Sequential MACE-MPA-0 calculations in MACE 0.3.16 are used to identify, among 11 crystals of space group P3m1 that contain antimony, a crystal with a transverse speed of sound of 2.400 km/s within 0.040 km/s. From earlier calculations, the candidates have the following mean nearest-neighbour distances:

\begin{tabular}{lr}
\hline
candidate & mean nearest-neighbour distance (Å) \\
\hline
In8Sb3As3P2 & 2.687 \\
FeMoSbP & 2.420 \\
In2SbP & 2.648 \\
B3SbAsP & 2.057 \\
AlB2Sb2As & 2.243 \\
Al5BSb6 & 2.585 \\
AlGa3SbP3 & 2.423 \\
Ga3SbAsP & 2.459 \\
CaZn2SbAs & 2.717 \\
In3SbAsP & 2.673 \\
Al3SbAsP & 2.457 \\
\hline
\end{tabular}

Among crystals of space group P3m1 that contain antimony, previous calculations indicate that those with a larger mean nearest-neighbour distance mostly have a lower transverse speed of sound, which is used to select the next candidate. The search starts with FeMoSbP: 2.643 km/s. Since the result is too high, the next candidate has a larger mean nearest-neighbour distance. Ga3SbAsP, with 2.459 Å, gives 2.466 km/s. This is above the target, so the next candidate has a larger mean nearest-neighbour distance: Al5BSb6, with a mean nearest-neighbour distance of 2.585 Å. It gives 2.398 km/s. As this result lies within tolerance of the target value, this crystal is the one sought.